# Setting the density of Ni2Ir2SiGe3 (Pm) through the biaxial strain in the (010) plane

The question here is at which biaxial strain in the (010) plane the density of Ni2Ir2SiGe3 (Pm) reaches 11.06 g/cm³, within 0.01 g/cm³. I answered it with PBEsol calculations in VASP. Keep in mind that we can run it at -1.5, 0, +1.5 and +3 %, and at no other setting.

At 0 %, the first calculation gave 10.94 g/cm³.

Up to now the value is too low. It is known that stretching a crystal usually lowers its density. Following that, the search moves on to −1.5 %, where the result is 11.07 g/cm³. That meets the target within the tolerance, so there was no need to go further. In all, the search used two runs.